Using LAK in VASP, we went through 10 crystals that contain germanium one candidate at a time, looking for one with a band gap of 0.55 eV, within 0.09 eV. The geometries used throughout were relaxed beforehand with r2SCAN, a different method from the one used for the properties. The table below gives the mean atomic mass of each candidate, which is known beforehand.

| candidate | structure | mean atomic mass (u) |
|---|---|---|
| Sc2GeTe2Se2 | R-3m | 82 |
| Mg2GeSnSe6 | R3 | 71 |
| Cd2GeSnAs4 | P1 | 89 |
| BaCaGe2H4O8 | I-4 | 28 |
| Si5Ge | P3m1 | 36 |
| ZrSi2GeO8 | Pm | 29 |
| SiGe8Sn | Cm | 73 |
| GeSnPb6C6 | R3m | 108 |
| SiGeSn2 | P-4m2 | 85 |
| Pd4Ge2SnPb | Pm | 112 |

Among crystals that contain germanium, a higher mean atomic mass has mostly gone together with a smaller band gap in earlier results. This trend guides which candidate we try next.

1. The first candidate is Si5Ge, with a band gap of 0.89 eV.
2. Since the value is too high, the next candidate should have a higher mean atomic mass. We chose Mg2GeSnSe6, with 71 u, and found 0.66 eV.
3. Drawing a straight line through the last two points, we expect the target at a mean atomic mass of roughly 88 u. Cd2GeSnAs4, at 89 u, is the nearest of those remaining and gives 0.00 eV.
4. A straight line through the last two results puts the target at a mean atomic mass of about 74 u. Of the candidates left, SiGe8Sn comes nearest, with 73 u, and it gives 0.61 eV.

This is close enough to 0.55 eV to satisfy the tolerance, and we take this crystal as the result.